# Finding the biaxial strain in the (11-20) plane at which Zn2SeS (P3m1) reaches the wanted volume per atom

The question here is at which biaxial strain in the (11-20) plane the volume per atom of Zn2SeS (P3m1) reaches 21.92 Å³, within 0.04 Å³. I answered it with r2SCAN calculations in VASP. Keep in mind that we can run it at 0, +1, +2 and +3 %, and at no other setting.

At 0 %, the first calculation gave 21.12 Å³. The value so far is too low. Since stretching a crystal usually gives it more volume, the next setting belongs on the side that corrects this, so I tried +2 %, which gives 21.65 Å³. The linear estimate from the two latest runs is about +3.0 %. At +3 %, the nearest setting available, the result was 21.92 Å³. That meets the target within the tolerance, so there was no need to go further. In all, the search used three runs.